The aim is to find which of 10 crystals that contain germanium has an effective electron mass of 0.453 mₑ, to within 0.010 mₑ. The effective electron mass is calculated with vdW-DF-cx in SIESTA 5.4.2, one candidate at a time. The geometries were taken from an earlier relaxation with PBE.

Values of the minimum direct gap for all candidates, obtained in earlier calculations, are collected in the table below.

| candidate | minimum direct gap (eV) |
|---|---|
| Mg2SiGeO6 (Cm) | 3.08 |
| SiGe5N8 (I-4) | 2.05 |
| Si2GeN4 (Pm) | 3.48 |
| SiGe2SnO8 (Cmm2) | 1.17 |
| Y2SiGeO7 (Cm) | 4.36 |
| SiGeO4 (C2) | 4.19 |
| HfGe3O8 (Immm) | 1.13 |
| Zr3Ge3N8 (R-3m) | 1.41 |
| Ge3SnO8 (Immm) | 0.60 |
| CsRbGe2Br6 (P4/mmm) | 0.67 |

Earlier results for crystals that contain germanium show that those with a larger minimum direct gap mostly have a larger effective electron mass. This trend, which holds for crystals that contain germanium, guides the choice of candidates.

The first calculation, for Y2SiGeO7, yields 0.477 mₑ. The result is above the target, which points to a crystal with a smaller minimum direct gap. Si2GeN4, whose minimum direct gap is 3.48 eV, gives 0.451 mₑ. Being within the tolerance, this crystal satisfies the search, and no further candidates are examined.